# Target ionisation energy: a search through films with (11-20) faces

Of 8 films with (11-20) faces, one was sought with an ionisation energy of 4.974 eV, within 0.070 eV. The ionisation energy was calculated candidate by candidate, using HSEsol in VASP. Structures used here came from an earlier relaxation with PBEsol. Values of band gap from earlier calculations, one per candidate:

| candidate | crystal structure | film | band gap (eV) |
|---|---|---|---|
| GeTe(11-20) | R3m | 22.9 Å | 0.690 |
| MgHgTeSe(11-20) | P3m1 | 4.4 Å | 2.868 |
| GaAlSb2(11-20) | R3m | 8.7 Å | 1.184 |
| BaAgBi(11-20) | P6_3/mmc | 9.8 Å | 0.792 |
| BiSb(11-20) | R3m | 13.3 Å | 0.431 |
| Al2PN(11-20) | P3m1 | 5.2 Å | 2.267 |
| CdPbTeSe(11-20) | P3m1 | 6.9 Å | 2.173 |
| Zn3CdO4(11-20) | P3m1 | 8.2 Å | 2.406 |

Earlier results for films with (11-20) faces showed that those with a larger band gap mostly had a higher ionisation energy. This guided the choice of candidates.

First candidate: MgHgTeSe(11-20). Its ionisation energy came out as 6.405 eV. Above target, so the search went to GaAlSb2(11-20), whose band gap of 1.184 eV is smaller. Result: 5.129 eV. Linear estimate from the last two results: target at a band gap of about 0.979 eV. Closest remaining candidate was BaAgBi(11-20) (0.792 eV). Result: 3.839 eV. Stopped the search after three runs. The results and the search rule placed the band gap of the wanted crystal between 0.792 eV and 1.184 eV. No remaining candidate had a band gap in that range. The closest was GaAlSb2(11-20), with 5.129 eV.